Which of 9 crystals of space group P2_1/c that contain phosphorus has a band gap of 0.647 eV within 0.100 eV? Candidates are calculated one at a time with PBEsol in the unnamed plane-wave code. Formation energy for each candidate, from earlier calculations:

```
candidate  formation energy (eV/atom)
CdP4                           -0.082
RhP2                           -0.755
MgAlPO5                        -2.767
RuPSe                          -0.539
RuOsP4                         -0.656
MgInPO5                        -2.241
ZnP4                           -0.111
AgP2                           -0.044
HgP4                            0.028
```

Earlier results for crystals of space group P2_1/c that contain phosphorus show that a higher formation energy mostly goes with a smaller band gap. This guides the choice among crystals of space group P2_1/c that contain phosphorus. RuPSe is calculated first. Its band gap is 0.313 eV. To raise the value, a crystal with a lower formation energy is taken: RuOsP4, at -0.656 eV/atom. Its result is 0.664 eV. This is the crystal sought, and the search ends.